# Identifying a crystal with a target band gap among crystals of three elements

The task was to identify which of 11 crystals of three elements has a band gap of 2.8 eV within 0.2 eV. The band gap was computed successively for individual candidates with r2SCAN in the unnamed code. Values of the mean nearest-neighbour distance from earlier calculations are collected for all candidates in the following table.

| candidate | structure | mean nearest-neighbour distance (Å) |
|---|---|---|
| MgHfN2 | R-3m | 2.220 |
| LaNbO4 | C2/c | 1.973 |
| YAl3O6 | Cm | 1.828 |
| NaLiSe2 | P-6m2 | 2.663 |
| Sc2GaCo | P4/mmm | 2.786 |
| PdPt3Si8 | C2/m | 2.394 |
| Hf2GeO6 | P-3m1 | 2.085 |
| Co2RuO4 | Imma | 1.940 |
| Sr2SnO4 | Cmce | 2.155 |
| ZnCN2 | R-3m | 1.462 |
| Ni3Cu3Sn2 | Pmm2 | 2.572 |

Earlier results establish a tendency within crystals of three elements: those with a larger mean nearest-neighbour distance mostly have a smaller band gap. The candidates were chosen with this in mind. The calculation for YAl3O6, taken first, gives 4.7 eV. Since the result is too high, MgHfN2, whose mean nearest-neighbour distance is larger at 2.220 Å, was calculated next, giving 1.6 eV. A straight line through the two most recent results meets the target at a mean nearest-neighbour distance near 2.068 Å. The nearest remaining candidate, Hf2GeO6 with 2.085 Å, gives 2.8 eV. This crystal thus satisfies the target of 2.8 eV within the tolerance and is the one sought.